The question was which of 14 crystals that contain oxygen reaches a density of 6.15 g/cm³ within 0.20 g/cm³, and we answered it by calculating one candidate at a time with PBE+D3(BJ) in CP2K. The mean atomic mass, already known for every candidate, is listed below.

\begin{tabular}{lr}
\hline
candidate & mean atomic mass (u) \\
\hline
Na2La2SeO3 (Imm2) & 56.35 \\
CdSnO3 (Cm) & 55.82 \\
Li2CdGeO4 (C2/m) & 32.86 \\
BaO10 (P4/mcc) & 27.03 \\
CdSnO3 (R-3) & 55.82 \\
SnSiO4 (P2) & 35.13 \\
Ca6SiGeO2 (Imm2) & 37.32 \\
Mg5Sn2O7 (C2/m) & 33.64 \\
AuO2 (Cmcm) & 76.32 \\
As2O3 (P-3m1) & 39.57 \\
AlGa2InO6 (R3) & 37.72 \\
Ag6BrClO2 (P4/mmm) & 79.46 \\
PbCO4 (I4\_1md) & 47.20 \\
GeSnO4 (I4\_1md) & 42.56 \\
\hline
\end{tabular}

For crystals that contain oxygen, earlier results show a higher density mostly where the mean atomic mass is higher, so this trend guides the search. Starting with As2O3, we obtain 5.61 g/cm³. Too low, so a higher mean atomic mass was needed next. GeSnO4, with a mean atomic mass of 42.56 u, yields 6.32 g/cm³. This lies within the tolerance around the target of 6.15 g/cm³, so this crystal is the one sought, found after two runs.